To find which of 11 crystals of space group Pmmm has a Debye temperature of 476.3 K within 10.0 K, calculations with PET-OMat-S in UPET were carried out candidate by candidate. Known values of mean atomic mass for the candidates are given in the table.

| candidate | mean atomic mass (u) |
|---|---|
| NbVW2Si4Ge4 | 76 |
| Mn2Ni5Pt | 75 |
| V2GePb | 95 |
| HfV3O8 | 38 |
| NbCoSi2 | 52 |
| HfNb2VO8 | 45 |
| NbAlCoNi | 59 |
| MnFe2Ni5Pd4 | 74 |
| Ti2TaNbAl12 | 43 |
| Al4NiPt2Ru | 82 |
| CoCuPdPt | 106 |

For crystals of space group Pmmm, earlier results indicate that the Debye temperature is mostly lower where the mean atomic mass is higher. This was taken into account when the candidates were chosen.

The first candidate is NbAlCoNi, whose Debye temperature was calculated as 382.1 K.

Too low a result led to the choice of a crystal with a lower mean atomic mass, namely Ti2TaNbAl12 (43 u), which yielded 570.8 K.

By a linear estimate from the two latest results, the target corresponds to a mean atomic mass of about 51 u. The closest remaining candidate, NbCoSi2 at 52 u, yielded 391.6 K.

A straight line through the last two results indicates a mean atomic mass near 48 u. Among those left, HfNb2VO8 (45 u) is nearest and gave 512.9 K.

The search was concluded without a match. On the basis of the results obtained and the rule by which the search was guided, the sought crystal would be expected to have a mean atomic mass between 45 u and 52 u, but none of the remaining untried candidates falls in that range. The closest value found was that of HfNb2VO8, at 512.9 K.